For Al4GaInN6 (Cm), we look for the share of Al replaced by Sc at which the formation energy comes to -1.32 eV/atom within 0.01 eV/atom. All runs use PBEsol and are done in ABINIT 10.8.3. Runs can be done at 0, 25, 50, 75 and 100 %, but not at any setting in between or beyond.

Our starting point is 25 %, which gives -1.11 eV/atom. The value is above the target, but one run alone cannot tell us which way to move. A second run at 0 % gives -1.07 eV/atom. This took us further from the target, so we switch sides and run at 75 %. The result is -1.20 eV/atom. We are getting closer but are not there yet. A run further on, at 100 %, gives -1.33 eV/atom. That falls close enough to -1.32 eV/atom, and the search is done.